The strain along [010] under uniaxial stress that gives AlIn2N3 (Cmc2_1) a chosen mean nearest-neighbour distance

This entry records a search for the strain along [010] under uniaxial stress at which AlIn2N3 (Cmc2_1) attains a mean nearest-neighbour distance of 1.980 Å to within 0.001 Å, using PBEsol in GPAW. For this question the available runs cover -3, -2, -1 and 0 % only.

At 0 %, the starting point, the calculation yields 1.983 Å. The value so far is too high, and since stretching a crystal usually moves its atoms apart, the next setting to try is -1 %, which gives 1.980 Å. This result lies within the tolerance, and the search ends.